Setting the strain normal to the plane of Ge6SnPb (Pm): a search over biaxial strain in the (100) plane

At which biaxial strain in the (100) plane does the strain normal to the plane of Ge6SnPb (Pm) reach 1.573 %, within 0.100 %? This is answered with MACE-MPA-0 calculations in MACE. The available settings are limited to -2, -1, +1 and +2 %.

At +2 % the result is -1.318 %. The last result was too low. Given that a crystal that is stretched in a plane usually gets thinner across it, +1 % is chosen next. It yields -0.682 %.

A straight line through the last two runs reaches the target at about -2.5 %. The nearest available setting, -2 %, gives 1.533 %. This is within tolerance. The search ends.